Search over pressure for a target volume per atom of LuHfAlO5 (Amm2)

This section determines the pressure for which LuHfAlO5 (Amm2) has a volume per atom of 13.203 Å³, with a tolerance of 0.020 Å³. The calculations were done with SIESTA at the optB88-vdW level. Permitted settings for the runs: 0, 2, 4 and 6 GPa.

The search starts at 0 GPa, with a result of 13.366 Å³.

The last value is too high. Because pressure lowers the volume per atom, the search moves to 2 GPa. The result there is 13.195 Å³. The result is within the tolerance, so no further runs are needed. Total: two runs.